**Finding the strain along [0001] under uniaxial stress at which CoSnO3 (R-3) reaches a target density**

In this exercise, we look for the strain along [0001] under uniaxial stress at which CoSnO3 (R-3) has a density of 6.60 g/cm³, to within 0.01 g/cm³. The calculations use rigid-ion Morse in LAMMPS 22 Jul 2025. In this exercise, calculations are limited to -3, -2, -1 and 0 %.

The calculation at 0 % comes out at 6.52 g/cm³. At this point the result is too low, and stretching a crystal usually lowers its density. The search therefore continues with −2 %, which yields 6.60 g/cm³. The result is within the tolerance, and the search is finished after two runs.